### A target elastic constant C11 among crystals that contain zirconium

Using PET-OMat-S in UPET, we calculate the elastic constant C11 of 13 crystals that contain zirconium one at a time until one comes to 145 GPa, within 10 GPa.

From earlier calculations, the candidates have these values of mean nearest-neighbour distance:

| candidate | structure | mean nearest-neighbour distance (Å) |
|---|---|---|
| ZrHf2CN2 | I4mm | 2.280 |
| ZrWB4 | P-6m2 | 1.980 |
| Zr2Hf2CN3 | R-3m | 2.271 |
| ZrHfMo4N6 | P3m1 | 2.199 |
| ZrHf3CN3 | R3m | 2.268 |
| ZrS | P4/nmm | 2.624 |
| ZrCr3CN3 | P3m1 | 2.064 |
| KLiZrN2 | P-4m2 | 2.263 |
| ZrHfAlPd | F-43m | 2.894 |
| Zr5Si2C3 | R-3m | 2.413 |
| ZrVN2 | P3m1 | 2.168 |
| ZrHfAl3C4 | P-6m2 | 2.108 |
| MgZr4AlC2 | P-6m2 | 2.517 |

We choose with a rule drawn from earlier results for crystals that contain zirconium: a larger mean nearest-neighbour distance mostly means a lower elastic constant C11.

1. Our first choice is ZrHf2CN2. Its elastic constant C11 is 442 GPa.
2. The result lies above the target. We therefore move to ZrHfAlPd, with a larger mean nearest-neighbour distance of 2.894 Å, and obtain 112 GPa.
3. The result lies below the target. We therefore move to ZrS, with a smaller mean nearest-neighbour distance of 2.624 Å, and obtain 147 GPa.

This result is within the tolerance of the target value, so the search stops, having needed three runs.